The question in this section is which of 13 films that contain niobium has an ionisation energy of 5.4 eV, to within 0.1 eV. The ionisation energy was calculated one candidate at a time with PBE in Quantum ESPRESSO 7.5. Earlier calculations give the band gap for every candidate, as shown in the following table.

| candidate | crystal structure | film | band gap (eV) |
|---|---|---|---|
| TaNbO5(010) | Cm | 7.7 Å | 2.509 |
| LaNbO4(001) | I4_1/a | 11.7 Å | 3.925 |
| NbP(110) | I4_1md | 8.3 Å | 0.000 |
| NbMnO4(100) | I-4m2 | 3.9 Å | 1.094 |
| Li2TaNbO6(11-20) | R-3 | 5.2 Å | 3.641 |
| YNbO4(110) | C2/c | 4.8 Å | 3.840 |
| NbCrO4(110) | I4_1md | 7.0 Å | 0.781 |
| NbNO(110) | I4_1md | 4.2 Å | 1.090 |
| LiNbS3(11-20) | R3c | 12.6 Å | 0.935 |
| NaNbS2(10-10) | P6_3/mmc | 5.9 Å | 0.205 |
| NbVO5(010) | Cm | 3.7 Å | 2.258 |
| Nb3N5(001) | Cmcm | 5.2 Å | 0.502 |
| TiNbO4(001) | P2_1/c | 5.1 Å | 0.148 |

Previous results indicate that, for films that contain niobium, those with a larger band gap tend to have a higher ionisation energy as well. I used this to select the candidates.

First, LaNbO4(001) was calculated, and the result is 6.9 eV.

The value is above the target, so the next candidate has a smaller band gap. This is NbVO5(010) (2.258 eV), which gives 6.9 eV.

As this is too high, a crystal with a smaller band gap was needed, and TiNbO4(001), at 0.148 eV, gives 4.4 eV.

The last two results give a linear estimate of about 0.992 eV for the band gap. Among those left, LiNbS3(11-20) comes nearest at 0.935 eV, and its result is 6.1 eV.

A linear estimate based on the last two results suggests a band gap of about 0.611 eV. Of the remaining crystals, Nb3N5(001) (0.502 eV) lies nearest to this, and its result is 5.4 eV.

As this falls within the tolerance, this crystal is the one sought, and no further crystals were examined.